# Finding the biaxial strain in the (0001) plane at which Si3N4 (P6_3/m) reaches a target in-plane stress

In this protocol the biaxial strain in the (0001) plane is varied until the in-plane stress of Si3N4 (P6_3/m), calculated with PBEsol in the unnamed code, matches −13.192 GPa within 1.000 GPa. Only the settings -2.4, -1.2, +1.2 and +2.4 % are admissible in the runs, which means that the search proceeds over these values alone.

The search opens with a run at +2.4 %, which gives 12.509 GPa. As the current result is too high and more stretching needs more tensile stress, the search continues on the side this indicates, with −1.2 %. That run gives −6.723 GPa.

The linear estimate from the last two runs places the target at roughly −2.4 %, so the next run is made at −2.4 %, the nearest setting available. It gives −13.629 GPa. Since this falls inside the tolerance, the search ends, after three runs in total.

All calculations made in the course of this search appear in the table below, in the order in which they were run.

| strain (%) | in-plane stress (GPa) |
|---|---|
| 2.4 | 12.509 |
| −1.2 | −6.723 |
| −2.4 | −13.629 |